# Which of the films that contain nitrogen reaches a given minimum direct gap

Using PBEsol in the unnamed code, we work through 13 films that contain nitrogen, one at a time, in search of a minimum direct gap of 1.08 eV within 0.09 eV.

The following table shows the mean nearest-neighbour distance of each candidate, taken from earlier calculations.

```
candidate         crystal structure                     film  mean nearest-neighbour distance (Å)
AlN(10-10)                 wurtzite                    8.1 Å                               1.8227
GaIn5N6(10-10)                 P31m                   10.4 Å                               2.0442
MgZn2N2(10-11)                P-3m1                   12.8 Å                               2.0616
ScAl2InN4(11-20)               P3m1                    6.6 Å                               1.9145
Ga5AsP3N(100)                  Imm2                    7.5 Å                               2.2206
Hf2CN4(10-11)                 P-3m1                    5.7 Å                               1.7031
Hf2N2O(100)                    C2/m                   11.1 Å                               2.0742
Sc2AlInN4(11-20)               R-3m                    6.3 Å                               2.0300
Y3AlN4(11-20)                  R-3m                    6.7 Å                               2.0865
Ga5Sb3AsN(100)                    –    8 Å, N at the surface                               2.3091
Ta2WMoN4(010)                    Cm                    6.1 Å                               1.9531
MgCd3Ge4N8(010)                   –  14 Å, Mg at the surface                               1.9202
CdCN2(11-20)                   R-3m                   15.9 Å                               1.4987
```

For films that contain nitrogen, earlier results link a larger mean nearest-neighbour distance to a mostly smaller minimum direct gap, and the search relies on this link. We calculate Hf2N2O(100) first and obtain 2.13 eV. This is too high, so we turn to a crystal with a larger mean nearest-neighbour distance: Ga5AsP3N(100), with 2.2206 Å, which gives 0.44 eV. A straight line through the last two results crosses the target at a mean nearest-neighbour distance near 2.1652 Å. We therefore calculate Y3AlN4(11-20), whose mean nearest-neighbour distance of 2.0865 Å is closest, and get 1.13 eV. This crystal is the one the search looks for, so it ends here.